Using Quantum ESPRESSO with PBE, we calculate the volume per atom of 15 crystals of space group R-3 that contain oxygen one at a time, until one reaches 11.919 Å³ within 0.300 Å³. For guidance, the known mean atomic mass of every candidate is listed here.

```
candidate,mean atomic mass (u)
La2HfPbO6,76
Ba2LaIrO6,70
KTaO3,54
MgHfO3,50
MoSnH2O6,31
HfPdO3,67
WTeO6,51
ScGaO3,33
CaSnB2O6,28
InFeO3,44
Cu2ReMoO6,51
ZnSiO3,28
La2AlBiO6,61
CaLi2Si2O6,19
LiTaO3,47
```

The choice is guided by earlier results for crystals of space group R-3 that contain oxygen: where the mean atomic mass is higher, the volume per atom is mostly larger as well.

Starting from KTaO3, the calculated volume per atom is 15.700 Å³. Too high. Moving to a lower mean atomic mass, we try CaSnB2O6 (28 u) and get 11.335 Å³. A linear estimate based on the last two results gives a mean atomic mass of about 31 u. Of the remaining crystals, MoSnH2O6 is closest at 31 u, and its result is 9.102 Å³. Against expectation, MoSnH2O6 took the value away from the target. Clearly more than mean atomic mass matters here, and the search goes on. With the result too low, we turn to WTeO6, which has a higher mean atomic mass (51 u). Result: 12.741 Å³. A straight line through the last two results puts the target at a mean atomic mass of about 46 u. Of the candidates left, LiTaO3 comes nearest with 47 u, and it gives 11.529 Å³. The linear estimate from the last two results is a mean atomic mass of about 48 u. MgHfO3, with 50 u, is nearest among those left and gives 11.797 Å³. This crystal is the one sought, so the search ends after six runs.